### Which strain along [001] under uniaxial stress gives W2MoSi6 (C222) the mean nearest-neighbour distance we want

What strain along [001] under uniaxial stress puts the mean nearest-neighbour distance of W2MoSi6 (C222) at 2.5681 Å? Within 0.0020 Å is good enough. We try settings one by one with CHGNet 0.3.0 in the chgnet package. The choices are -1, -0.5, 0, +0.5 and +1 %. Those are the only settings we can run.

At -1 %, the result is 2.5465 Å. That's our starting point.

Right now we are too low. Here is the physics: stretching a crystal usually moves its atoms apart. That points to 0 %. The result is 2.5606 Å.

Draw a straight line through the last two runs. It hits the target at about +0.53 %. The nearest setting we can use is +0.5 %. There we get 2.5692 Å.

This one is within the tolerance. So we are finished. It took three runs.

Here are all the runs, in the order we made them.

| strain (%) | mean nearest-neighbour distance (Å) |
|---|---|
| -1 | 2.5465 |
| 0 | 2.5606 |
| 0.5 | 2.5692 |